At what biaxial strain in the (010) plane does the volume per atom of ZrTi9Ge6 (Amm2) come to 16.233 Å³ within 0.040 Å³? I determined this with PBE calculations in CP2K 2026.2. The available runs cover -1.6, -0.8, 0, +0.8 and +1.6 % and nothing in between.

The run at 0 % comes out at 16.625 Å³.
At this point the value was too high, and it is known that stretching a crystal usually gives it more volume. Following that, I tried −0.8 %, which gave 16.442 Å³.
A straight line through the last two runs reaches the target at about −1.71 %. The nearest setting available is −1.6 %, which gives 16.259 Å³.
This result meets the target within the tolerance, and three runs were enough.

For reference, here are all the runs from this entry, in the order they were made.

| strain (%) | volume per atom (Å³) |
|---|---|
| 0 | 16.625 |
| −0.8 | 16.442 |
| −1.6 | 16.259 |